The density was to come to 4.6 g/cm³, within 0.4 g/cm³, for one of 11 crystals of three elements. The candidates were calculated singly with revTPSS in VASP. For all candidates the mean atomic mass was known in advance:

```
candidate,mean atomic mass (u)
ZrNb2N3 (I4/mmm),53
AlB3As4 (P-43m),45
TiBiO3 (cubic perovskite),61
HfTaC2 (P-3m1),96
ScAlN2 (P3m1),25
Na3SbS4 (I-43m),40
TaCo2Mo (Cmmm),99
Sc3SnB (Pm-3m),53
SrZn2As2 (P-3m1),74
Ru4Si3Ge (R3),70
ScAlN2 (P-4m2),25
```

The candidates were ordered using earlier results for crystals of three elements: in those, a higher mean atomic mass mostly meant a higher density. The first candidate was ScAlN2 (P3m1), with a density of 3.3 g/cm³. This was too low, so a crystal with a higher mean atomic mass came next: Na3SbS4, whose mean atomic mass was 40 u. It gave 2.9 g/cm³. With Na3SbS4, the result moved away from the target despite its mean atomic mass. The rule of thumb did not hold here, and the search went on. Being too low, the result pointed to a higher mean atomic mass. ZrNb2N3 (53 u) was calculated next and gave 7.8 g/cm³. A straight line through the last two results put the target at a mean atomic mass of about 45 u. Of the candidates left, AlB3As4 came nearest, at 45 u, and gave 4.7 g/cm³. Its result matched 4.6 g/cm³ within the tolerance, which made it the crystal looked for.